It was to be determined which of 14 crystals of three elements has an effective electron mass of 0.20 mₑ within 0.03 mₑ. Candidates were calculated one after the other using Quantum ESPRESSO at the PBE level. For each candidate, the band gap was determined in earlier calculations. These values are listed in the following table.

\begin{tabular}{lrr}
\hline
candidate & structure & band gap (eV) \\
\hline
BaPbO2 & P4/mmm & 0.75 \\
GePb2O6 & C2 & 0.30 \\
ZrSiO4 & I4\_1/amd & 4.60 \\
Ba3HfO5 & I4/mcm & 2.69 \\
Sr4P2O & I4/mmm & 1.24 \\
Cu3I2Br & Imm2 & 0.84 \\
LaAsO4 & Cmc2\_1 & 1.90 \\
Li2Hf2O5 & P4/mmm & 1.83 \\
Be3HgS4 & P3m1 & 1.01 \\
Sc2InN3 & Immm & 1.16 \\
Si9SnC2 & P3 & 0.63 \\
ZrPtSn & half-Heusler & 0.97 \\
ZrSi2O6 & C2 & 5.18 \\
AlInP2 & P-4m2 & 1.56 \\
\hline
\end{tabular}

For crystals of three elements, it was found earlier that the effective electron mass is mostly larger where the band gap is larger. This trend is used in selecting candidates. The calculations began with Ba3HfO5, whose effective electron mass came out as 0.41 mₑ. The value exceeds the target. Accordingly, LaAsO4, whose band gap is smaller at 1.90 eV, was calculated next and yielded 0.65 mₑ. The result for LaAsO4 moved away from the target, contrary to the rule of thumb. The band gap is therefore not the only factor, and the search was continued. Since the last result was too high, a candidate with a smaller band gap was taken. For Be3HgS4 (1.01 eV), 0.34 mₑ was obtained. A linear estimate from the last two results placed the target at a band gap of about 0.61 eV. The nearest candidate left was Si9SnC2 (0.63 eV), which gave 0.29 mₑ. A result above the target was obtained, so GePb2O6 was selected, having a smaller band gap of 0.30 eV. The calculation gave 0.20 mₑ. This crystal meets the tolerance and is recorded as the result of the search, which required five runs.